The aim here is an in-plane stress of −2.936 GPa for In2AsN (R3m), accurate to 0.400 GPa, and the setting to vary is the biaxial strain in the (11-20) plane. All runs use PBE in VASP. We should keep in mind that runs can only be made at the following settings: -3, -1.5, +1.5 and +3 %.

At −3 %, the starting point, the result is −3.865 GPa. The value so far is too low. Since more stretching needs more tensile stress, the next setting should lie on the side this indicates, and so we take +1.5 %, which gives 1.706 GPa. Since the results at −3 % and +1.5 % bracket the target, the next run is at −1.5 %, in between. We obtain −1.913 GPa. Between the neighbouring settings −3 % and −1.5 % the result passes the target of −2.936 GPa, yet neither run falls within the tolerance. The best we have is −3 %, which gives −3.865 GPa. If we interpolate linearly, the target corresponds to about −2.3 %.